PdPt3Mo2 (Pmm2): finding the biaxial strain in the (001) plane that gives a chosen volume per atom

This section determines the biaxial strain in the (001) plane at which PdPt3Mo2 (Pmm2) attains a volume per atom of 14.6 Å³, with a tolerance of 0.1 Å³. All runs use PBEsol in Quantum ESPRESSO. Calculations can be run only at the settings -1, 0, +1 and +2 %.

The first run, at 0 %, gives 14.8 Å³.

At this stage the value is too high. Because stretching a crystal usually gives it more volume, the search moves to -1 %. The result is 14.6 Å³.

The tolerance is satisfied. The search therefore ends.